### Picking a crystal by its formation energy from crystals of space group I4mm

Our task is to find, among 12 crystals of space group I4mm, a crystal whose formation energy is -0.868 eV/atom, within 0.100 eV/atom. We use PBEsol in GPAW 26.7.0 and calculate one candidate after another. The table below lists the mean nearest-neighbour distance for each candidate, taken from earlier calculations.

```
candidate  mean nearest-neighbour distance (Å)
KNaMgF4                                  2.102
Cs2SnI5Br                                3.078
LaRhGe3                                  2.571
Sr3NbAlO7                                2.072
AlFeMo                                   2.490
NbMoO5                                   1.859
SnP                                      2.612
TaSiGe                                   2.710
Hf2VCN2                                  2.137
SrPdGe3                                  2.651
LaIrGe3                                  2.579
InAgSi                                   2.840
```

Earlier results for crystals of space group I4mm show that those with a larger mean nearest-neighbour distance mostly have a higher formation energy. We use this to guide our choice.

Our first candidate, Hf2VCN2, gives -1.291 eV/atom. We are below the target, which points to a larger mean nearest-neighbour distance. The next candidate is LaRhGe3, with a mean nearest-neighbour distance of 2.571 Å, and it gives -0.822 eV/atom. So this is the crystal we were looking for, and the search stops here after two runs.